Finding the biaxial strain in the (001) plane that gives ZrHfO4 (P-4m2) the wanted mean nearest-neighbour distance

The question here is at which biaxial strain in the (001) plane the mean nearest-neighbour distance of ZrHfO4 (P-4m2) reaches 2.0875 Å, within 0.0020 Å. Calculations with MACE-MPA-0 in MACE are used to answer it. Runs are possible at -1.2, 0, +1.2 and +2.4 % and at no other setting.

The search begins at 0 %. The result is 2.0749 Å.

The value so far is too low. Since stretching a crystal usually moves its atoms apart, the next run moves to +1.2 %, which gives 2.0867 Å.

With this result inside the tolerance, the search for 2.0875 Å is complete after two runs.